**The band gap of Al2O3 (C2/m) as a function of biaxial strain in the (001) plane: work so far**

We want to find the biaxial strain in the (001) plane at which the band gap of Al2O3 (C2/m) comes to 4.447 eV, to within 0.009 eV, using PBE calculations in ABINIT. Only the settings 0, +0.5, +1 and +1.5 % are available for runs.

The search begins at 0 %, with a result of 4.502 eV. The first run already used the setting at the end of the range, and its value came out too high. Only settings on one side remain, so the next run used +1 %, which gave 4.380 eV. The last two runs define a straight line that crosses the target at about +0.45 %. At +0.5 %, the closest setting we can use, the result is 4.442 eV. The value is within the tolerance, and we stopped the search at this point, after three runs in total.